Objective: identify which of 12 crystals of space group P6_3/mmc has a transverse speed of sound of 4.8 km/s, within 0.1 km/s. The transverse speed of sound is calculated with PBE in VASP, one candidate at a time. Each candidate's mean atomic mass is available in advance, as listed:

| candidate | mean atomic mass (u) |
|---|---|
| Na3Sb | 47.68 |
| Ge | 72.63 |
| K3P | 37.07 |
| K3Sb | 59.76 |
| NaLiS | 20.66 |
| CsLiS | 57.30 |
| K3Bi | 81.57 |
| Na3P | 24.99 |
| K3As | 48.05 |
| LiAlC | 15.31 |
| SrCuN | 55.06 |
| Li3As | 23.94 |

Earlier results for crystals of space group P6_3/mmc show that a higher mean atomic mass mostly goes with a lower transverse speed of sound. This guides the choice among crystals of space group P6_3/mmc.

NaLiS is calculated first. Its transverse speed of sound is 3.4 km/s. The last value is too low. Moving to a lower mean atomic mass, the next candidate is LiAlC, with 15.31 u. It gives 4.8 km/s. This is the crystal sought, and the search ends.